Calculations with optB88-vdW, run in CP2K 2026.2, are used here to find the shear strain between [100] and [001] that brings the mean nearest-neighbour distance of WSi2 (I4/mmm) to 2.605 Å within 0.001 Å. Not every setting is open to calculation. Runs can be carried out at 0, +1.8, +3.6 and +5.4 % only.

A first calculation is made at +5.4 %. It returns 2.598 Å. A shortfall at the very edge of the range tells us where not to look. The search therefore continues on the one remaining side with +1.8 %, which returns 2.605 Å. With that, the target of 2.605 Å is met within the tolerance after two runs.